The density of Ca5As3H (P6_3/mcm) depends on the biaxial strain in the (0001) plane. We look for the biaxial strain in the (0001) plane that gives 3.592 g/cm³, within 0.010 g/cm³. For this we run PBEsol calculations in GPAW 26.7.0. Settings in between cannot be run. The allowed settings are -2, -1, 0, +1 and +2 %.

We begin with 0 %. This gives 3.546 g/cm³. So far the result is too low. Since stretching a crystal usually lowers its density, we move to -2 %. The result is 3.642 g/cm³. The last two runs give a linear estimate of about -1.0 %. The nearest available setting is -1 %. There we get 3.595 g/cm³. The result agrees with 3.592 g/cm³ within the tolerance. The search ends after three runs.

Every run from this section appears in the following table. The rows follow the order of the runs.

```
strain (%)  density (g/cm³)
0                     3.546
-2                    3.642
-1                    3.595
```